Among 10 crystals of space group C222 that contain selenium, we look for a bulk modulus of 51.80 GPa, with a tolerance of 1.00 GPa. The bulk modulus is calculated with Stillinger-Weber in LAMMPS, one crystal after another. The table below lists the volume per atom of each candidate, taken from earlier calculations.

```
candidate     volume per atom (Å³)
Cd6TeSeS4                     26.7
ZnCd3HgTe4Se                  31.5
Zn5TeSeS3                     22.1
Zn5Te2SeS2                    24.0
ZnCdHgSe3                     26.1
Hg6Te4SeS                     31.2
CdHg2Se3                      28.0
Zn6Te4SeS                     26.0
Hg5TeSe2S2                    27.9
Zn3Te2Se                      26.5
```

In earlier results for crystals of space group C222 that contain selenium, a larger volume per atom usually came with a lower bulk modulus. The search makes use of this. The search begins with Zn5TeSeS3. Its calculated bulk modulus is 80.52 GPa. We need a lower value, so we choose CdHg2Se3 with its larger volume per atom of 28.0 Å³. It gives 52.24 GPa. This is the crystal we were after, which ends the search after two runs.